The question here is the share of Pb replaced by Sn at which the lattice parameter a of HgPb3Te3Se (Amm2) comes to 4.4001 Å, within 0.0040 Å. It is answered by calculations with LDA in SIESTA 5.4.2. Calculations can be done at 0, 33.3, 66.7 and 100 % and at no other setting.

At 100 %, the first run gives 4.3855 Å. A value that is too low at the outermost setting leaves a single direction open. The search therefore continues with 33.3 % and obtains 4.4323 Å. The last two runs, joined by a straight line, point to about 79 %. At 66.7 %, the nearest setting available, the result is 4.4013 Å. This agrees with 4.4001 Å to within the tolerance, and the search is complete.

Every run described above is included in the table below, which keeps the order in which the runs were made.

```
share replaced (%)   a (Å)
100                 4.3855
33.3                4.4323
66.7                4.4013
```